This part of the report searches 11 crystals of space group C2/m that contain oxygen for one with a minimum direct gap of 4.529 eV, within 0.100 eV, and the minimum direct gap of each candidate is calculated in turn with WC in SIESTA 5.4.2. Before these calculations, the structures of the crystals had been relaxed with a different method, PBEsol.

The mean atomic mass of every candidate is already known and is listed in the table below.

```
candidate   mean atomic mass (u)
Ga2O3                       37.5
Sc2Si2O7                    23.5
Ba2LaNbO6                   60.2
AlInO3                      38.0
MgSiO3                      20.1
Al2Ga2GeO8                  30.3
HfTi3O8                     37.5
Zn2Sn5O7                    59.7
Ca5Zn2O7                    31.7
Sc2O3                       27.6
Si3GeO8                     23.7
```

Among crystals of space group C2/m that contain oxygen, previous results suggest that when the mean atomic mass is higher, the minimum direct gap is mostly smaller, so this relation was used to select candidates.

Starting with Sc2O3, the minimum direct gap comes out as 3.899 eV. Since the result is too low, I chose a crystal with a lower mean atomic mass next, namely MgSiO3 (20.1 u), and it gives 4.497 eV. That is within the tolerance, which identifies this crystal as the one being searched for.